# Which of the films that contain indium has the required surface energy

We searched 11 films that contain indium for a surface energy of 0.656 J/m² (tolerance 0.020 J/m²), calculating one candidate after another with PET-OMAD-S in UPET 0.3.1. Previous calculations provide the mean nearest-neighbour distance for every candidate, listed below.

| candidate | crystal structure | film | mean nearest-neighbour distance (Å) |
|---|---|---|---|
| GaInAsN(11-20) | P3m1 | 5.6 Å | 2.0727 |
| Al2Ga3InSb6(10-10) | P31m | 6.6 Å | 2.6429 |
| AlIn5As6(010) | Cm | 19.2 Å | 2.5611 |
| In3AsN2(100) | Imm2 | 7.5 Å | 2.1937 |
| Ga2In3P5(100) | I-4m2 | 8.0 Å | 2.4336 |
| Al2In3As4N(010) | R3m | 4.0 Å | 2.3493 |
| InCd3(010) | Immm | 8.3 Å | 2.9373 |
| InAuSe2(11-20) | R3m | 6.5 Å | 2.5082 |
| AlInP2(11-20) | P3m1 | 8.0 Å | 2.3846 |
| GaInAsP(11-20) | P3m1 | 4.1 Å | 2.3830 |
| AlGaInAs3(010) | Imm2 | 6.2 Å | 2.4918 |

Among earlier results for films that contain indium, those with a larger mean nearest-neighbour distance mostly have a lower surface energy, which guides the choice here.

Starting with AlInP2(11-20), we obtain 0.725 J/m².

The value is too high, so the next candidate, AlGaInAs3(010), has a larger mean nearest-neighbour distance (2.4918 Å). It yields 0.661 J/m².

This is the crystal sought, so the search ends here.